The volume per atom of MoN (NiAs type) is to be brought to 10.08 Å³, within 0.01 Å³, by adjusting the strain along [0001] under uniaxial stress. Each run is a PBE calculation in VASP. Only the settings 0, +0.75, +1.5 and +2.25 % may be used for the runs.

The initial run is made at 0 % and gives 10.04 Å³.
Given that stretching a crystal usually gives it more volume, a value that is too low points towards +1.5 %. The run at that setting gives 10.11 Å³.
A straight line through the last two runs reaches the target at about +0.86 %. The nearest available setting, +0.75 %, gives 10.07 Å³.
That result lies within the tolerance, and the search is complete.